A crystal with a target volume per atom among crystals that contain sodium

Which of 11 crystals that contain sodium has a volume per atom of 25.24 Å³, within 0.80 Å³? I worked through them one at a time with PET-MAD-S 1.6 calculations in UPET 0.3.1.

I started from the mean atomic mass, which is known for all candidates:

| candidate | structure | mean atomic mass (u) |
|---|---|---|
| Na2LiAs3S6 | P2/m | 39 |
| NaLaPb2O6 | P4/mmm | 67 |
| Na3ScI6 | Fm-3m | 88 |
| Na2Ga2Te3Se | Fmm2 | 81 |
| KNaHgTe2 | P-4m2 | 104 |
| NaCuSe | P4/nmm | 55 |
| NaAgBr2 | P4/mmm | 73 |
| Na4AsF | R-3m | 31 |
| NaLaZn4P4 | P2/m | 55 |
| Na3ClO | Pm-3m | 24 |
| NaHgCl3 | cubic perovskite | 66 |

For crystals that contain sodium, earlier results show that those with a higher mean atomic mass mostly have a larger volume per atom, so I used that to guide the choice.

The first run, on NaCuSe, gives 18.59 Å³. The value is too low, so NaAgBr2 is tried next for its higher mean atomic mass of 73 u. It gives 25.07 Å³. So this crystal is the answer, after two runs.